Here I looked for the biaxial strain in the (001) plane that gives CsGeI2Br (Pmmm) a density of 4.849 g/cm³, allowing a deviation of 0.010 g/cm³. All runs used PBEsol in GPAW. Keep in mind that we can only run the calculations at -1, 0, +1 and +2 %, so the answer has to be one of those settings.

At 0 %, the starting point, the result is 4.783 g/cm³. The current result is too low, and stretching a crystal usually lowers its density. Putting those two together, the next setting to try was −1 %. It gave 4.848 g/cm³. That is close enough to 4.849 g/cm³, so no further runs were needed.